The question was at which strain along [1-100] under uniaxial stress the volume per atom of MoP (WC type) reached 14.240 Å³, within 0.010 Å³. It was answered with PBEsol calculations in the unnamed plane-wave code. Runs were available for -1.5, -0.75, 0, +0.75 and +1.5 %, and only for these.

The run at 0 % came first and yielded 14.127 Å³.

The value so far was too low. Because stretching a crystal usually gives it more volume, the next run used +1.5 %, which gave 14.236 Å³. With this the target of 14.240 Å³ was met within the tolerance, and the search stopped.